Using GPAW 26.7.0 with PBE+D3(BJ), I determine at which biaxial strain in the (0001) plane the minimum direct gap of SnSeS (P3m1) is 0.97 eV, to within 0.04 eV. The protocol allows runs at 0, +1, +2 and +3 % and at no other settings.

At 0 %, the first calculation yields 1.24 eV. I began at the extreme setting of the range. That result was above the target, which leaves only the settings on one side. With +2 % I get 0.75 eV. I estimate the target at about +1.1 % with a straight line through the previous two runs. Running at +1 %, the nearest setting, I obtain 0.99 eV. With this the target is met, and I close the search after three runs.

I list the complete sequence of runs below, in the order in which I performed them.

<table>
<tr><th>strain (%)</th><th>minimum direct gap (eV)</th></tr>
<tr><td>0</td><td>1.24</td></tr>
<tr><td>2</td><td>0.75</td></tr>
<tr><td>1</td><td>0.99</td></tr>
</table>